The question here is which of 8 crystals of space group Pa-3 has a minimum direct gap of 0.917 eV, within 0.060 eV. The minimum direct gap is calculated one candidate at a time with GLLB-SC in GPAW 26.7.0. Structural relaxation had been done separately, with PBE, prior to the calculations reported here. Each candidate's mean atomic mass, which is known beforehand, is given below.

| candidate | mean atomic mass (u) |
|---|---|
| ZnSe2 | 74.44 |
| ZnS2 | 43.17 |
| MgF2 | 20.77 |
| RuSe2 | 86.34 |
| SnO2 | 50.24 |
| RuS2 | 55.06 |
| RuTe2 | 118.76 |
| HfS2 | 80.87 |

Among crystals of space group Pa-3, a higher mean atomic mass has mostly gone together with a smaller minimum direct gap in earlier results. The search uses this as a guide.

A first calculation, for ZnSe2, yields 1.612 eV. That is above the target, so we choose HfS2, whose mean atomic mass of 80.87 u is higher. It gives 1.695 eV. This does not follow the rule of thumb: HfS2 takes the result away from the target. Other factors besides the mean atomic mass play a part, and the search goes on. Since the value is too high, the next candidate is RuSe2, with a higher mean atomic mass of 86.34 u. Its result is 1.347 eV. The result lies above the target. We therefore move to a higher mean atomic mass and calculate RuTe2 (118.76 u), which yields 0.904 eV. This crystal is the one sought, and the search ends with four runs in total.